Worked exercise: setting the lattice parameter c of Sc (hcp) through the pressure

Using PBE in VASP, we searched for the pressure at which the lattice parameter c of Sc (hcp) equalled 5.1143 Å within 0.0070 Å. Only 0, 1.5, 3 and 4.5 GPa were open to calculation, so the answer had to be chosen from among these values.

At 0 GPa, the first calculation gave 5.1584 Å.

The result so far was too high. Since pressure usually shortens the lattice parameters, the next run used 1.5 GPa, which gave 5.1109 Å.

This was within the tolerance of the target, and the search ended after two runs.

Between the runs, interpolation gave about 1.39 GPa as the setting for exactly 5.1143 Å.